Target minimum direct gap for GaB5P2N4 (Amm2): search over pressure

For GaB5P2N4 (Amm2), the pressure giving a minimum direct gap of 0.801 eV within 0.020 eV is located by calculations with r2SCAN+D3(BJ) in GPAW. Prior to these calculations, the structures were relaxed with PBE+D3(BJ). Runs can be performed at 0, 1.5, 3 and 4.5 GPa, and at no other setting.

A first calculation at 0 GPa gives 1.230 eV.
The first run used the extreme setting at one end of the available range, and its value was already too high. Only settings on one side of it could therefore bring the value down, and the next run used 1.5 GPa, which gave 1.050 eV.
A linear estimate based on the last two runs points to about 3.6 GPa, and the nearest available setting, 3 GPa, yields 0.906 eV.
A straight line through the last two runs reaches the target at about 4.1 GPa. The nearest available setting is 4.5 GPa, which gives 0.788 eV.
This lies within the tolerance of the target value, and the search ends here.